### Determination of the biaxial strain in the (11-20) plane yielding a specified density for GaInO3 (R32)

Calculations with PBE in VASP were used to find the biaxial strain in the (11-20) plane at which GaInO3 (R32) attains a density of 6.667 g/cm³, within 0.006 g/cm³. Results can be obtained at -1.5, -1, -0.5 and 0 %, and at no other settings.

At 0 %, the first calculation yielded 6.631 g/cm³.

The result up to this point was too low. This, together with the fact that stretching a crystal usually lowers its density, led to −1 % being calculated next, and 6.707 g/cm³ was obtained.

A linear estimate from the last two runs places the target near −0.47 %. The run was made at −0.5 %, the closest setting available, and gave 6.669 g/cm³.

This result is within the tolerance, so the search was concluded.